## Finding the share of Al replaced by In at which Al4Sb3As (P-43m) reaches a target mean nearest-neighbour distance

Calculations with PET-OMAD-S+D3(BJ) in UPET are used to locate the share of Al replaced by In at which Al4Sb3As (P-43m) has a mean nearest-neighbour distance of 2.5711 Å, within 0.0050 Å. Calculations are available only at 0, 25, 50, 75 and 100 %.

At 25 %, the starting point, the value is 2.5566 Å.

The result lies below the target. To find out which way to move, a second run is made at 75 %, giving 2.6039 Å.

A straight line through the previous two results crosses the target at about 40 %. Taking the nearest available setting, 50 %, yields 2.5815 Å.

Between 25 % and 50 % no further setting is available, and neither of their results lies within the tolerance of the target value. The target, 2.5711 Å, would be reached at about 40 % on a straight line between them. The closest result is that of 50 %, 2.5815 Å.